Adjusting pressure to reach a target band gap for CaHf2PbO6 (Amm2)

At which pressure does the band gap of CaHf2PbO6 (Amm2) reach 3.13 eV, within 0.01 eV? I answer this with PBEsol calculations in VASP. The available settings are 0, 2.5, 5 and 10 GPa. I cannot run the calculation at any other value.

The first run, at 0 GPa, gives 3.19 eV. Because the first run, at the end of the range, gave a value that was too high, I could only move in one direction. I chose 2.5 GPa and obtained 3.14 eV. With that, the target is met and no further runs are needed.